Goal: a strain normal to the plane of -0.526 % (within 0.100 %) for YVO4 (I4_1/amd), to be reached by adjusting the biaxial strain in the (100) plane. All runs used PBEsol in GPAW. Runs were possible only at -2, -1, +1 and +2 %.

Run 1 was made at -2 % and gave 1.113 %. The value so far was too high. Since a crystal that is stretched in a plane usually gets thinner across it, the next run used +1 %, on the side this pointed to, and gave -0.544 %. The result lay within the tolerance, so the search stopped there.